Which share of Ti replaced by Zr gives TiSiGe (Fdd2) a lattice parameter a of 4.912 Å within 0.004 Å? Runs with PBEsol in the unnamed code answer this. The available settings are limited to 0, 8.33, 12.5 and 25 %.

At 25 % the value is 4.951 Å. With the value from the extreme setting too high, the search moves inward to 12.5 %, which gives 4.912 Å. The search is complete after two runs, as this result lies within tolerance.